The density of states near the Fermi level of 10 crystals that contain ruthenium is calculated one candidate at a time, with r2SCAN in VASP, until one comes within 0.020 states/eV per atom of 0.583 states/eV per atom. These calculations used structures relaxed in advance with PBEsol.

The candidates and their known mean atomic mass are listed below.

```
candidate  structure  mean atomic mass (u)
NaLaRu2O6     P4/mmm                 46.00
LaRu3Si2      P6/mmm                 83.05
Fe2PdRu         Pmmm                 79.80
LaRu2Si2      I4/mmm                 79.44
AlRuBi2O6        R-3                 64.20
Co3Ni3Ru2       P4mm                 69.38
BaSrRuO4        I4mm                 55.72
Cr2RuMoN4       Pmm2                 44.63
AlRu3          Fm-3m                 82.55
LaRu3Pb2      P6/mmm                142.75
```

For crystals that contain ruthenium, a higher mean atomic mass has in earlier results usually been accompanied by a higher density of states near the Fermi level. The next candidate was selected accordingly. The first calculation, for Fe2PdRu, yields a density of states near the Fermi level of 1.014 states/eV per atom. This result is too high, so a crystal with a lower mean atomic mass is taken next: Cr2RuMoN4, with 44.63 u. It gives 0.589 states/eV per atom. As the result lies within the tolerance, the search ended with this crystal.